## Finding the pressure that gives Al2Cu (I4/mmm) a chosen maximum zone-centre phonon frequency without LO shift

The question here is at which pressure the maximum zone-centre phonon frequency without LO shift of Al2Cu (I4/mmm) reaches 295.23 cm⁻¹, to within 3.00 cm⁻¹. We answer it with PBEsol calculations in VASP 6.6.1. The calculations can only be run at the following settings: 0, 3, 6, 9 and 12 GPa.

The first run, at 0 GPa, gives 276.94 cm⁻¹. We started at the edge of the range of settings. That result was too low, which left only the settings on one side as candidates. Of these, 3 GPa came next, with a result of 293.35 cm⁻¹. The value is within the tolerance, which completes the search after two runs.